**The minimum direct gap of Al2SbAs (R3m) as a function of strain along [11-20] under uniaxial stress**

The aim here is to find the strain along [11-20] under uniaxial stress that gives Al2SbAs (R3m) a minimum direct gap of 0.362 eV, within 0.010 eV. I ran the calculations with PBE in VASP 6.6.1. The available settings are 0, +1, +2 and +3 %. No runs are possible between or beyond these values.

The search began at +1 %, with a result of 0.296 eV. The result lies below the target, but one run says nothing about the direction, so I added a run at +2 %. That gave 0.231 eV. Drawing a straight line through the last two results, I expected the target near 0.0 %. The closest setting I could use was 0 %, which gave 0.361 eV. Since this lies within the tolerance, no further runs were needed. The search took three runs in total.